Screening crystals of space group F-43m for a target degree of spin polarisation near the Fermi level

Calculations with r2SCAN in GPAW 26.7.0, done for one candidate at a time, are used to find which of 9 crystals of space group F-43m has a degree of spin polarisation near the Fermi level of 23.48 %, within 2.00 %. All calculations use structures relaxed beforehand with PBE. The mean atomic mass, already known, is listed for each candidate below.

```
candidate,mean atomic mass (u)
TiAlCoMo,57.4
AlFeNiRu,60.6
AlFeNiPt,84.2
MnCoCuPb,96.2
CoCuRePb,129.0
AlCoCuIr,85.4
MnGaPtOs,127.5
AlCoAgIr,96.5
MnGaPtRu,105.2
```

For crystals of space group F-43m, earlier results point to a trend: a higher mean atomic mass mostly comes with a higher degree of spin polarisation near the Fermi level. The choice of candidates follows it. Starting with MnGaPtRu, the calculation gives 78.65 %. This is too high, so a crystal with a lower mean atomic mass comes next: TiAlCoMo, whose mean atomic mass is 57.4 u. It gives 22.21 %. That is close enough to 23.48 %, so the search stops after two runs.